Which of 14 crystals of space group P6_3mc has a minimum direct gap of 3.534 eV, within 0.100 eV? We calculate the minimum direct gap for one candidate at a time with r2SCAN in GPAW.

Earlier calculations provide the volume per atom for all candidates, as listed here.

| candidate | volume per atom (Å³) |
|---|---|
| Ba3BPO7 | 16.37 |
| Zn3SeS2 | 20.45 |
| CsTaS3 | 28.70 |
| GeC | 11.95 |
| ZnPbSe2 | 29.78 |
| CsTaSe3 | 31.48 |
| H4NF | 9.91 |
| KSnP | 29.46 |
| CdPbSe2 | 30.41 |
| NaSnSb | 31.76 |
| K6ZnSe4 | 31.94 |
| HfC | 15.69 |
| AlGa2N3 | 11.28 |
| Li6ZnS4 | 16.27 |

For crystals of space group P6_3mc, earlier results link the two properties. Those with a larger volume per atom mostly have a smaller minimum direct gap. The next candidate is chosen on this basis.

1. The search begins with CsTaS3, which gives 0.675 eV.
2. Below the target, so we move to a smaller volume per atom. HfC has 15.69 Å³ and gives 1.161 eV.
3. This falls short. The next candidate, H4NF, has a smaller volume per atom of 9.91 Å³. Its result is 6.916 eV.
4. A straight line through the last two results puts the target at a volume per atom of about 13.31 Å³. Among those left, GeC comes nearest (11.95 Å³). It gives 3.523 eV.

This is the crystal the search looked for.